## Picking a candidate from crystals of space group P4/mmm with a given Young's modulus

We have 12 crystals of space group P4/mmm and want the one whose Young's modulus is 62.88 GPa, give or take 7.00 GPa. Each candidate is calculated separately with PBE in VASP.

Earlier calculations give the following mean nearest-neighbour distances for the candidates:

```
candidate   mean nearest-neighbour distance (Å)
CsRbCl2                                  3.5320
Ba2HfPbO6                                2.2864
TiTaAl5Co                                2.6872
Tl2IBr                                   3.5825
FePd                                     2.6874
Cs2BrCl                                  3.7036
K4SeS                                    3.2757
Mg2CdPI2Cl                               2.8427
TiNbH4                                   1.9358
Fe2NiRu                                  2.5058
Ca6AsPCl6                                2.8584
BaSrZr2O6                                2.2668
```

Looking at earlier results for crystals of space group P4/mmm, the ones with a larger mean nearest-neighbour distance mostly show a lower Young's modulus, so the mean nearest-neighbour distance serves as a guide in the choice.

For Cs2BrCl, the first one tried, the Young's modulus is 17.63 GPa.

We are below the target, so I chose K4SeS, which has a smaller mean nearest-neighbour distance (3.2757 Å). The calculation gives 22.97 GPa.

Too low. A smaller mean nearest-neighbour distance should help, so Ca6AsPCl6 is next, with a mean nearest-neighbour distance of 2.8584 Å, and it gives 63.97 GPa.

So this crystal is the one, found after three runs.